## Screening crystals that contain manganese by Young's modulus

Our aim is a crystal with a Young's modulus of 44.0 GPa, within 10.0 GPa, among 16 crystals that contain manganese. We calculate candidates one after the other with HSE06 in the unnamed plane-wave code.

The candidates and their volumes per atom, known from earlier calculations, appear in the table.

```
candidate	volume per atom (Å³)
BaMnF6 (Fm-3m)	21.1
MgMnF6 (Fm-3m)	13.5
SrMnF6 (Fm-3m)	18.7
Mn2Al (I4/mmm)	11.2
ZrMnIrGe (F-43m)	14.8
MnCd2Re5Ge4 (Cmmm)	17.9
HfMnIrGe (F-43m)	14.6
Sr4MnCuO6 (C2/m)	15.0
SrMnTeO6 (P312)	13.4
MnCoRhGe (F-43m)	13.1
Sr2MnO3 (Immm)	14.7
SrMnWO6 (P312)	13.3
CaMnF6 (Fm-3m)	16.7
TiMnIrGe (F-43m)	13.2
SrMnSO6 (P312)	11.6
MnZnF6 (Fm-3m)	13.9
```

For crystals that contain manganese, earlier results show that the Young's modulus mostly falls as the volume per atom rises, with a larger volume per atom giving a lower Young's modulus. This steers the search. Our first calculation, for MnCoRhGe, yields a Young's modulus of 198.4 GPa. The result is too high, so we move to a crystal with a larger volume per atom: CaMnF6, with 16.7 Å³. It gives 67.0 GPa. A linear estimate from the last two results suggests a volume per atom of roughly 17.3 Å³. The closest remaining candidate is MnCd2Re5Ge4, with 17.9 Å³, whose calculation yielded 217.5 GPa. Against the rule of thumb, MnCd2Re5Ge4 takes us further from the target. The volume per atom is clearly not all that counts, and we go on. We are above the target and move to a larger volume per atom: BaMnF6, at 21.1 Å³, yields 41.8 GPa. This is the crystal in question, and the search ends after four runs.